Objective: a band gap of 2.06 eV ± 0.20 eV among 13 crystals that contain sodium. Method: PBEsol in VASP 6.6.1, one candidate per run.

For guidance, the mean atomic mass of each candidate is known and tabulated here.

| candidate | mean atomic mass (u) |
|---|---|
| Na4Cl3F (Pm-3m) | 27.16 |
| Na6GeTe (Pmmm) | 42.27 |
| Na6WPbO8 (P2) | 41.06 |
| CsNaPb2I6 (P4/mmm) | 133.17 |
| Na3TaNb2O9 (Amm2) | 38.65 |
| Na3AgSb4Se7S (Cm) | 78.05 |
| NaScSn2O6 (P4/mmm) | 40.14 |
| NaLaTi2O6 (Fm-3m) | 35.36 |
| KNa2IrF6 (Fm-3m) | 39.13 |
| NaAu2Sb (Heusler) | 134.67 |
| Na2BeSiO4 (Pc) | 18.38 |
| Na4Mg2SeS3 (Fmm2) | 31.57 |
| NaIrS2 (P-3m1) | 69.83 |

Among crystals that contain sodium, a higher mean atomic mass has mostly gone with a smaller band gap in earlier results, and the search uses this to choose the next candidate. First candidate: Na3AgSb4Se7S. Calculated band gap: 0.20 eV. Since the result is below target, Na4Mg2SeS3 is chosen for its lower mean atomic mass of 31.57 u. It gives 2.56 eV. Linear estimate from the last two points: mean atomic mass about 41.42 u. The closest remaining candidate is Na6WPbO8, at 41.06 u, which yields 1.79 eV. Fitting a straight line to the last two results gives a mean atomic mass near 37.73 u. Na3TaNb2O9, with 38.65 u, is closest among those left and returns 2.05 eV. That matches the target of 2.06 eV, so this crystal is the one sought. The search is complete after four runs.